Let me now determine at which pressure the lattice parameter b of Ba2SrTi3O9 (Cmmm) equals 16.540 Å to within 0.030 Å. I calculate it with PET-MAD-S 1.6, running UPET 0.3.1. My calculations are limited to the following settings: 0, 5, 10 and 20 GPa.

I begin at 0 GPa, which gives 16.816 Å. The value so far is too high. Since pressure usually shortens the lattice parameters, I move to 5 GPa, which gives 16.661 Å. Drawing a straight line through the last two results, I expect the target near 8.9 GPa. I take the closest available setting, 10 GPa, and get 16.523 Å. That meets the target 16.540 Å within the tolerance, and I stop.